For Lu (Pm-3m), where does the pressure hit 0.1 GPa, to within 0.5 GPa, as we vary the volume per atom? We find out with PBEsol in VASP 6.6.1. We're limited here, because the only settings available for a run are 23.915, 29.357, 30.58, 31.803, 32.855 and 33.026 Å³.

Beginning at 31.803 Å³, the result is -1.0 GPa. The value so far is too low, and since a smaller volume means a higher pressure, the next setting to try is 23.915 Å³, which gives 10.4 GPa. The linear estimate from the last two runs is about 31.04 Å³. We take 30.58 Å³, as close as we can get, which gives 0.2 GPa. That is within the tolerance of the target, so the search stops here.

Putting it all in one place, the table shows the runs from above in the same order as they were carried out.

\begin{tabular}{lr}
\hline
volume per atom (Å³) & pressure (GPa) \\
\hline
31.803 & -1.0 \\
23.915 & 10.4 \\
30.58 & 0.2 \\
\hline
\end{tabular}